Using r2SCAN in VASP, we looked for the pressure at which the density of Al3Cu4Ru3 (Pm) equals 8.67 g/cm³ to within 0.02 g/cm³. The settings open to us are 0, 2.5, 5 and 10 GPa, and no runs are possible in between.

Starting from 2.5 GPa, the result is 8.36 g/cm³.

Our current value is too low. Physics points the way here: pressure raises the density. Following that, we moved to 10 GPa and obtained 8.67 g/cm³. This lies within the tolerance of the target, so the search ends here, after two runs.